The target is a surface energy of 1.0 J/m² for Si2GeC (P-4m2), within 0.1 J/m². To find the thickness of a film with (100) faces that gives it, runs with PBEsol in GPAW were made. Only the following settings are available for the runs: 5.2, 8.7, 12.2 and 15.6 Å.

Starting at 5.2 Å, the calculation yields 1.2 J/m². A value that is too high, from a first run at an extreme setting, leaves settings on one side only. Next in line was 8.7 Å, which gave 0.9 J/m². Since the result falls within the tolerance of the target, the search ends.